Question: at which biaxial strain in the (001) plane does the density of Ba2IrO4 (I4/mmm) reach 7.943 g/cm³, within 0.020 g/cm³? I answer it with r2SCAN calculations in VASP. I can only run the calculations at -2, -1, 0, +1 and +2 %.

Starting point: +1 %, giving 8.048 g/cm³.

The last result is too high, and stretching a crystal usually lowers its density. I therefore chose +2 % as the next setting. Result: 7.938 g/cm³.

The result matches the target of 7.943 g/cm³ closely enough, so I end the search.

For exactly 7.943 g/cm³, interpolation between the runs gives a setting of about +1.95 %.